### Biaxial strain in the (0001) plane required for a target density in WSi2 (P6_222)

The question is which biaxial strain in the (0001) plane brings the density of WSi2 (P6_222) to 9.713 g/cm³, with a tolerance of 0.020 g/cm³. It is answered with PBE calculations in VASP. The available settings are limited to 0, +0.8, +1.6 and +2.4 %.

A first run at +2.4 % yields 9.451 g/cm³. The next run uses +1.6 % and gives 9.552 g/cm³. It was chosen because the value so far is too low and stretching a crystal usually lowers its density. The last two runs define a straight line that meets the target at about +0.32 %. Running at the nearest available setting, 0 %, gives 9.754 g/cm³. Runs at 0 % and +1.6 % lie on either side of the target, so +0.8 % is tried in between, giving 9.652 g/cm³. Between 0 % and +0.8 % no further setting is available, and the target of 9.713 g/cm³ falls between their results. Neither is close enough. 0 % comes nearest with 9.754 g/cm³. A linear estimate puts the target at roughly +0.32 %.